Search over biaxial strain in the (0001) plane for a chosen minimum direct gap in Ga3InSe4 (P3m1)

Question: at which biaxial strain in the (0001) plane does the minimum direct gap of Ga3InSe4 (P3m1) reach 1.322 eV, within 0.020 eV? Answered by calculations with r2SCAN in VASP 6.6.1. Structures: relaxed with PBE+D3(BJ) before these calculations. Available settings for the runs: -1.5, -1, -0.5 and 0 %. No other values can be run.

At 0 % the first run gives 0.984 eV. The starting setting was the end of the available range, and its value was too low. The search can move in one direction only. Next: -0.5 %, giving 1.098 eV. A straight line through the last two runs reaches the target at about -1.48 %. Nearest available setting -1.5 %: 1.330 eV. That meets the target 1.322 eV within tolerance. Search stopped after three runs.